# Searching films that contain arsenic for a chosen ionisation energy

Which of 10 films that contain arsenic had an ionisation energy of 5.18 eV, within 0.06 eV? The ionisation energy was calculated for one candidate at a time with PBEsol in VASP 6.6.1. Below are the candidates together with their mean nearest-neighbour distance, as found in earlier calculations.

| candidate | crystal structure | film | mean nearest-neighbour distance (Å) |
|---|---|---|---|
| BaCdAsF(100) | P4/nmm | 6.6 Å | 2.5883 |
| ZnAsS(010) | Pnma | 3.7 Å | 2.2857 |
| AlInSbAs(11-20) | R3m | 8.6 Å | 2.5700 |
| Al2InAsP2(11-20) | P3m1 | 4.0 Å | 2.3575 |
| Al2BAsP2(100) | Imm2 | 5.5 Å | 2.1107 |
| AgAsO2(001) | C2 | 18.9 Å | 1.8979 |
| Ga2InAs2P(100) | Imm2 | 4.0 Å | 2.3846 |
| Ga3SbAs2(010) | Imm2 | 12.4 Å | 2.4832 |
| AlGaInAs3(11-20) | P3m1 | 6.2 Å | 2.4758 |
| BaZn2As2(101) | I4/mmm | 3.9 Å | 2.5792 |

Earlier results for films that contain arsenic showed that those with a larger mean nearest-neighbour distance mostly had a lower ionisation energy, and this guided the choice.

The first candidate was Ga2InAs2P(100), with an ionisation energy of 5.25 eV. The value was too high, pointing to a larger mean nearest-neighbour distance. The next candidate, AlGaInAs3(11-20) with 2.4758 Å, gave 5.13 eV. With that result, the search had found its crystal after two runs.